The question is at which pressure the lattice parameter c of Co4AsC2Cl (P-6m2) reaches 10.931 Å, within 0.007 Å. I answered it with r2SCAN calculations in VASP. The settings available are 0, 2, 4 and 8 GPa. No other values can be run.

At 0 GPa the result is 10.974 Å. The value so far is too high. Since pressure usually shortens the lattice parameters, the next setting to try is 2 GPa, and that gives 10.934 Å. That is within the tolerance, so the search stops here.